Task: find the biaxial strain in the (0001) plane at which the density of Rb6CuAuO2 (P-6m2) reaches 3.837 g/cm³, within 0.010 g/cm³. Calculations use PBEsol in VASP 6.6.1. The calculations cover 0, +1.2, +2.4 and +3.6 %. No other settings are available.

The first run is at +1.2 %. It gives 3.921 g/cm³. It is known that stretching a crystal usually lowers its density. The value is too high, so +3.6 % is the next setting. It gives 3.747 g/cm³. A straight line through the last two runs reaches the target at about +2.4 %. The nearest available setting is +2.4 %. It gives 3.833 g/cm³. Result accepted: +2.4 %, with 3.833 g/cm³. Total: three runs.